Using PBEsol in SIESTA, the maximum gap near the Fermi level is calculated for one candidate after another, in order to find which of 8 point defects in crystals that contain nitrogen reaches 2.780 eV within 0.070 eV.

Earlier calculations give the following values of change in volume per atom for the candidates.

| candidate | crystal structure | defect | change in volume (%) |
|---|---|---|---|
| SiGe5N8 | Pm | Ga-doped, cell of 28 atoms | 0.858 |
| ScInN2 | R-3m | 14.3% Zr, +1.2% biaxial strain in the (0001) plane | 0.882 |
| SiC2N4 | Pn-3m | Ge-doped, cell of 56 atoms | -7.089 |
| Sc5Al2N7 | I-4m2 | 7.14% C | 1.002 |
| RbScCdN2 | P-4m2 | 16.7% Ti | 0.448 |
| ZnSiN2 | P3m1 | 11.1% In, −0.75% biaxial strain in the (0001) plane | 1.167 |
| NaNO3 | R-3c | Mg-doped, cell of 40 atoms | -3.405 |
| Li4NF | I4_1/a | C-doped, cell of 48 atoms | 1.604 |

Among point defects in crystals that contain nitrogen, the maximum gap near the Fermi level has in earlier results mostly fallen as the change in volume per atom rises, and the search is guided accordingly. The first candidate is ZnSiN2 with 11.1% In, whose maximum gap near the Fermi level comes out as 0.999 eV. The value is too low. Taking Mg-doped NaNO3 next, whose change in volume per atom is -3.405 % and thus smaller, gives 2.798 eV. As this agrees with the target value of 2.780 eV within the tolerance, this crystal is the one sought.